What pressure gives SiGeO4 (Cmmm) the wanted density

I search for the pressure that gives SiGeO4 (Cmmm) a density of 5.21 g/cm³ (tolerance 0.01 g/cm³), calculating with PET-OMat-S in UPET. Runs are possible at 0, 1.5, 3 and 6 GPa only, so I have to work with those points.

At 0 GPa the first run gives 5.14 g/cm³.
The last result is too low, and pressure raises the density. I therefore chose 1.5 GPa as the next setting. Result: 5.17 g/cm³.
Drawing a straight line through the last two results, I expect the target near 3.5 GPa. I run the closest setting, 3 GPa, and get 5.21 g/cm³.
That is within the tolerance, so I stop here after three runs.